At which share of Y replaced by Lu does the lattice parameter a of NaYS2 (R-3m) come to 3.936 Å, within 0.006 Å? This is found out here by a series of calculations with PET-OMAD-S, carried out in UPET. It should be kept in mind that runs are possible at 0, 33.3, 66.7 and 100 % and at no other settings.

A value of 3.901 Å is found in the first run, which is made at 33.3 %. The result is too low, but with only one run it is not known which way the setting should be changed. A second run is therefore made at 0 %, and 3.935 Å is obtained. The target is therefore met within the tolerance, and the search ends here after two runs.